### Finding the biaxial strain in the (001) plane that gives ZnHgSeS (Pmm2) the wanted band gap

This entry searches for the biaxial strain in the (001) plane at which the band gap of ZnHgSeS (Pmm2) is 0.503 eV, allowing 0.005 eV. r2SCAN calculations in VASP supply the values. The setup allows runs at -3, -1.5, 0, +1.5 and +3 %, with no settings in between or beyond these.

The first run, at -1.5 %, gives 0.475 eV. The value is too low, but one point does not show the direction. I try +1.5 % next, which gives 0.526 eV. Linearly, the last two runs point to about +0.1 %. The run at 0 %, as close as the settings allow, gives 0.502 eV. The target of 0.503 eV is now met within the tolerance, so the search ends after three runs.